Target: a minimum direct gap of 1.608 eV, within 0.070 eV. Candidates: 9 crystals of space group Cm that contain oxygen. Method: WC in GPAW, one calculation per candidate. The geometries come from an earlier relaxation with PBE.

The mean atomic mass of each candidate is already known and is listed below.

```
candidate   mean atomic mass (u)
LiZrTiBiO6                  45.1
NaZrTiBiO6                  46.7
CaZrO3                      35.9
Sc3InO6                     34.6
KZrTiBiO6                   48.3
Ga3InO6                     42.0
LuIn3O6                     61.5
ScIn3O6                     48.5
In2SiGeO7                   40.2
```

For crystals of space group Cm that contain oxygen, earlier data suggest the mean atomic mass and the minimum direct gap mostly move in opposite directions: a higher mean atomic mass usually means a smaller minimum direct gap. This steers the search.

Candidate one is Sc3InO6, and it gives 3.432 eV.

Too high, so the next pick has a higher mean atomic mass. That is ScIn3O6, at 48.5 u, and it comes out at 1.629 eV.

This crystal fits the target, and the search ends here.